At which pressure does the band gap of MoS2 (P6_3/mmc) reach 0.72 eV, within 0.01 eV? I ran PBEsol calculations in FLEUR MaX-R8.1 to find out. Before these calculations, the structures had been relaxed with rev-vdW-DF2. Calculations were possible at 0, 1.5, 3 and 4.5 GPa, and at no other settings.

First run at 3 GPa: 0.63 eV. Below target. To see which way to go, the next run is at 4.5 GPa, with 0.55 eV.

A linear estimate gives about 1.3 GPa. The closest available setting is 1.5 GPa, with 0.72 eV. Close enough to the target of 0.72 eV. Done after three runs.